Question: which of 11 crystals that contain arsenic reaches a maximum zone-centre phonon frequency without LO shift of 677.2 cm⁻¹, within 20.0 cm⁻¹? Candidates are taken one by one and calculated with PET-OMat-S in UPET 0.3.1.

We already have the mean atomic mass for all candidates, as listed here.

```
candidate   structure  mean atomic mass (u)
Al4In2As5P       P3m1                  61.9
In3SbAsP           Cm                  95.4
Al2CuAsSe2      I-4m2                  58.4
Al3SbAs2        I-4m2                  58.8
Al3Ga4As7         R3m                  63.2
Zr4As4C        I4/mmm                  75.2
Al2Sb2AsP3       Amm2                  58.2
Al3Ga3AsN5         Cm                  36.3
GaIn2As3         Imm2                  87.4
LaInAs         I4_1md                 109.6
Al2InAsN2        Imm2                  45.3
```

The choice is guided by a trend seen earlier for crystals that contain arsenic. Those with a higher mean atomic mass mostly show a lower maximum zone-centre phonon frequency without LO shift. For Zr4As4C, the first candidate, the result is 321.6 cm⁻¹. Since the value lies below the target, we take Al3Ga3AsN5, whose mean atomic mass is lower at 36.3 u. Its result is 674.5 cm⁻¹. Al3Ga3AsN5 meets the target with 674.5 cm⁻¹, after two runs.